# Searching among crystals of four elements for a target mean nearest-neighbour distance

The search covers 12 crystals of four elements, of which one with a mean nearest-neighbour distance of 2.23 Å, to within 0.03 Å, is required. Each candidate is calculated individually with PBE in the unnamed plane-wave code.

Each candidate is listed below with its mean atomic mass, which does not need to be calculated.

```
candidate   structure  mean atomic mass (u)
NaLi2TlTe3     P4/mmm                  89.1
PdIrRu2Si2      P-6m2                  92.8
Mg2ZnCdTe4         Cm                  92.1
Sr2NiTeO6        I4/m                  45.8
Zr2Si4Ge5C       P3m1                  55.8
GaAuGeTe4         I-4                 121.4
Al3GaIn2P6       P3m1                  47.2
NaSc3HgSb4      P-43m                  93.9
ScGaIn2O6       P-6m2                  44.0
KMnP2S7            C2                  34.6
GaInAsP         P-4m2                  72.6
CaTiTeO2         P3m1                  49.5
```

Earlier results for crystals of four elements show that those with a higher mean atomic mass mostly have a larger mean nearest-neighbour distance, and this guides the choice of candidates. For GaAuGeTe4, the first candidate, the calculation yields 2.68 Å. Being too high, this value points to a crystal with a lower mean atomic mass. NaLi2TlTe3, with 89.1 u, is calculated next and gives 2.99 Å. The outcome for NaLi2TlTe3 runs against the guiding tendency and takes the value further from the target. The mean atomic mass is therefore an imperfect guide, and the search goes on. Since the value exceeds the target, the next candidate should have a lower mean atomic mass. The choice falls on ScGaIn2O6 (44.0 u), which gives 2.06 Å. A linear estimate from the last two results suggests a mean atomic mass of roughly 52.2 u. Among the candidates left, CaTiTeO2 (49.5 u) is nearest, and its calculation yields 2.22 Å. This identifies the crystal sought, and the search concludes after four runs.